## Picking a crystal from crystals that contain tin by its band gap

We search 10 crystals that contain tin for a band gap of 0.43 eV, within 0.10 eV, running TPSS in VASP for one candidate at a time. Structural relaxation was done beforehand, with r2SCAN.

Here are the candidates with their known mean atomic masses:

| candidate | structure | mean atomic mass (u) |
|---|---|---|
| Cd2SnPb2Te5 | R3m | 139.59 |
| Ge4SnTe2S3 | R3m | 76.06 |
| Cd2SnPb2S5 | R3m | 91.82 |
| Mg4SiSnO8 | P3m1 | 26.57 |
| BaSr2Zr2SnO9 | Cmmm | 50.51 |
| BaSn2PbO6 | Pmm2 | 67.79 |
| Au5Sn | R32 | 183.93 |
| Cd2SnPb2Se5 | R3m | 115.28 |
| In4Ag3Sn | P4mm | 112.70 |
| Cu2PdSn | Heusler | 88.06 |

We choose candidates with one rule in mind: in earlier results for crystals that contain tin, those with a higher mean atomic mass mostly had a smaller band gap.

1. First up is Cu2PdSn, which gives 0.00 eV.
2. The result is below the target, which points to a crystal with a lower mean atomic mass. For Ge4SnTe2S3, with a mean atomic mass of 76.06 u, the value obtained is 0.36 eV.

With 0.36 eV, Ge4SnTe2S3 is close enough to 0.43 eV, and the search ends after two runs.